### Pressure and the mean nearest-neighbour distance of WSi2 (I4/mmm)

This search looked for the pressure that brought the mean nearest-neighbour distance of WSi2 (I4/mmm) to 2.5551 Å, within 0.0020 Å, using r2SCAN calculations in VASP. Runs were possible only at 0, 4, 8, 12 and 16 GPa.

A first run was made at 0 GPa, giving 2.5874 Å. The value so far was too high. Since pressure usually brings the atoms closer together, the next run used 4 GPa, which gave 2.5785 Å.

A linear estimate from the last two runs put the target at about 14.5 GPa, so the next run was at 16 GPa, the closest setting available. It gave 2.5544 Å. With 2.5544 Å at 16 GPa, the target was met and the search stopped after three runs.